The aim was to find, among 13 crystals that contain indium, a crystal whose band gap is 3.826 eV to within 0.070 eV. Each candidate was calculated separately using WC in Quantum ESPRESSO. The geometries used here come from an earlier relaxation with PBEsol.

Below, the candidates are listed with their mean atomic mass, known in advance.

\begin{tabular}{lr}
\hline
candidate & mean atomic mass (u) \\
\hline
InFe2Co4Si (R-3m) & 61.3 \\
NaInS2 (R-3m) & 50.5 \\
Ga3In2As3P2 (Imm2) & 72.6 \\
In3Ni2 (P-3m1) & 92.4 \\
InBi (P4/nmm) & 161.9 \\
Ga2In4Sb3As3 (C2) & 99.1 \\
Sc2GaInSi4O14 (C2) & 27.8 \\
In2HgTe4 (I-4) & 134.4 \\
InTlS2 (R-3m) & 95.8 \\
YScInN3 (Imm2) & 48.5 \\
Sc2InBiN4 (P4/mmm) & 58.7 \\
Al3InP4 (P-43m) & 40.0 \\
Sc3InN4 (R-3m) & 38.2 \\
\hline
\end{tabular}

Earlier results for crystals that contain indium show that those with a higher mean atomic mass mostly have a smaller band gap, and this is used to guide the choice of candidates.

The calculation for Ga3In2As3P2, the first candidate, gives 0.205 eV. The value is too low. Moving to a lower mean atomic mass, the next candidate was Sc2GaInSi4O14, with 27.8 u, and it gave 3.864 eV. This crystal is accordingly the one that was being looked for, and no further candidates need to be examined.